TiSi2 (Fddd): the share of Ti replaced by V that gives a lattice parameter b of 8.223 Å within 0.004 Å is sought. Each run uses PBE in VASP. The available settings are 0, 8.33, 12.5 and 25 %, and no others can be run.

Run 1: 8.33 %, result 8.238 Å. Result too high, direction unknown. At 12.5 %: 8.226 Å. Close enough to the target of 8.223 Å. Search finished.